### Which strain along [1-100] under uniaxial stress gives MoS2 (R3m) the wanted density

The aim is to find the strain along [1-100] under uniaxial stress at which the density of MoS2 (R3m) comes to 4.997 g/cm³, within 0.006 g/cm³, using HSE06+D3 calculations in VASP 6.6.1. Calculations can be carried out only at the following settings: -2, -1, 0, +1 and +2 %.

The search starts at 0 %, which gives 5.024 g/cm³. Because stretching a crystal usually lowers its density, a value that is too high indicates which side to search next. The choice is +2 %, giving 4.968 g/cm³. The last two runs, joined by a straight line, put the target near +1.0 %. +1 % is the closest available setting and gives 4.996 g/cm³. This is within the tolerance of the target, and the search ends.